Problem: from 11 crystals that contain mercury, find a crystal with a minimum direct gap of 1.41 eV (tolerance 0.07 eV). The minimum direct gap is computed with WC in FLEUR for one candidate at a time. Structural relaxation preceded the calculations and was done with PBE. The following table gives the known mean atomic mass of every candidate.

| candidate | structure | mean atomic mass (u) |
|---|---|---|
| Zn2Hg3PbS6 | P3m1 | 94.34 |
| HgSiO3 | C2/m | 55.33 |
| HgTe | P3_121 | 164.09 |
| Mg5HgO6 | C2/m | 34.84 |
| MgZn2Hg3S6 | P3m1 | 79.10 |
| MgHgTe2 | P6_3mc | 120.02 |
| Zn4HgS5 | R3m | 62.24 |
| Na2HgO2 | I4/mmm | 55.71 |
| MgHgTeSe | Pmm2 | 107.87 |
| MgHgF4 | Cmmm | 50.15 |
| Al2HgS4 | spinel | 54.68 |

For crystals that contain mercury, earlier results suggest that a higher mean atomic mass usually comes with a smaller minimum direct gap, so the choice follows that trend.

For HgTe, chosen first, the result is 0.75 eV. The last value is too low. Choosing a lower mean atomic mass leads to MgHgTe2, with a mean atomic mass of 120.02 u, which gives 0.15 eV. Against the rule of thumb, MgHgTe2 lies further from the target than the previous candidate. Factors other than the mean atomic mass also play a part. The search continues. A candidate with a lower mean atomic mass should bring the value up. The next one is Al2HgS4, whose mean atomic mass is 54.68 u, and it gives 1.20 eV. From a linear estimate, the target corresponds to a mean atomic mass of roughly 41.61 u. We therefore calculate Mg5HgO6, whose mean atomic mass of 34.84 u is nearest to this, and obtain 1.42 eV. This crystal is the one sought, and the search ends.